Out of 11 films that contain indium, one with an electron affinity of 3.67 eV is sought, within 0.05 eV. Each candidate is calculated in turn with HSE06 in the unnamed plane-wave code. The crystal structures were relaxed beforehand with PBEsol.

Previous calculations provide the band gap for all candidates:

| candidate | crystal structure | film | band gap (eV) |
|---|---|---|---|
| Al3In2P5(100) | Imm2 | 4.0 Å | 2.74 |
| In5As3P2(110) | – | 11 Å, P at the surface | 1.31 |
| YSc2InN4(100) | I-4m2 | 11.6 Å | 1.96 |
| AlIn4Sb2P3(010) | Cm | 8.5 Å | 1.68 |
| AlInSbAs(11-20) | P3m1 | 6.5 Å | 1.24 |
| Sc3GaIn2N6(010) | C2/m | 14.4 Å | 1.66 |
| Ga3InSb2AsP(010) | Cm | 10.5 Å | 1.24 |
| In6PN5(10-10) | P31m | 5.5 Å | 1.47 |
| GaIn2As3(11-20) | P3m1 | 8.4 Å | 1.64 |
| ScIn2Cu3O6(010) | C2/m | 4.9 Å | 1.71 |
| ZrInAgTe3(010) | P2_1/m | 8.2 Å | 1.11 |

Earlier results for films that contain indium show that those with a larger band gap mostly have a smaller electron affinity. This guides the choice of the next candidate.

The first candidate is YSc2InN4(100). Its electron affinity comes out as 2.22 eV. Too low. The search moves to a smaller band gap and takes ZrInAgTe3(010) (1.11 eV). Its result is 4.14 eV. By a linear estimate from the last two results, the target lies near a band gap of 1.32 eV. The closest candidate left is In5As3P2(110) (1.31 eV). It gives 4.08 eV. That is too high, so the next candidate has a larger band gap: GaIn2As3(11-20), with 1.64 eV. It gives 3.70 eV. This crystal is the one that was looked for, and the search ends after four runs.